### AlInSe3 (R-3c): adjusting pressure to reach a target density

Target: a density of 5.91 g/cm³ for AlInSe3 (R-3c), with a tolerance of 0.03 g/cm³. The setting to vary is the pressure, and the calculations use PET-OMat-S+D3(BJ) in UPET. The settings available for the runs are 0, 2, 4, 6 and 8 GPa, and no others.

Run one is at 0 GPa. It gives 5.57 g/cm³.
Our value is too low, and pressure raises the density. The search therefore moves to 2 GPa, where we get 5.75 g/cm³.
Following a straight line through the two latest results, the target should lie near 3.8 GPa. The run at 4 GPa, the nearest setting, gives 5.90 g/cm³.
That is within the tolerance, and the search ends after three runs.